**Finding the right pressure for a target mean nearest-neighbour distance of SrO (CsCl type)**

We want to find the pressure at which SrO (CsCl type) has a mean nearest-neighbour distance of 2.554 Å, to within 0.006 Å. The calculations use PBEsol in VASP 6.6.1. Keep in mind that the runs are limited to 0, 5, 10, 15 and 20 GPa.

Our first calculation is at 10 GPa, and it gives 2.603 Å. The current value is too high. From physics, pressure usually brings the atoms closer together, so the search moves on to 20 GPa. The result is 2.550 Å. That is within the tolerance, so the search ends here after two runs.